We sought, among 10 crystals that contain sulfur, a crystal with a density of states near the Fermi level of 0.94 states/eV per atom to within 0.02 states/eV per atom. Candidates were calculated one after another with rev-vdW-DF2 using Quantum ESPRESSO. Earlier calculations provide the mean nearest-neighbour distance for all candidates, as summarised below.

```
candidate        mean nearest-neighbour distance (Å)
PtMoS4 (P2/m)                                   2.42
SCl6 (Im-3m)                                    2.23
ZnPbSeS (Amm2)                                  2.63
WSbS3 (P3m1)                                    2.44
HgS (P3_121)                                    2.68
TaNbSeS3 (P3m1)                                 2.50
TaWTe2S2 (Cm)                                   2.54
TiReS4 (P-6m2)                                  2.41
NbSeS (P-3m1)                                   2.52
PdPtTeS (R3m)                                   2.49
```

Among crystals that contain sulfur, a larger mean nearest-neighbour distance has mostly been found together with a lower density of states near the Fermi level in earlier results, and the selection of candidates was guided accordingly.

For PdPtTeS, the first candidate, the calculation yields 0.56 states/eV per atom. The value lies below the target. The next candidate, SCl6, has a smaller mean nearest-neighbour distance of 2.23 Å and gives 0.93 states/eV per atom. With the tolerance met, this crystal is identified as the one sought.